For FeCo2Te4 (C2/m), we look for the pressure that gives a maximum atomic spin moment of 2.53 μB within 0.05 μB. The maximum atomic spin moment is calculated with r2SCAN+rVV10, using VASP. The available settings are 0, 2.5, 5 and 10 GPa. Values between them cannot be run.

The first setting tried is 0 GPa, which gives 2.66 μB.

The result of the first run, made at the edge of the range of settings, was above the target. This leaves settings on one side only. Of these, 2.5 GPa is run next, with the result 2.50 μB.

This is within the tolerance, so the search ends.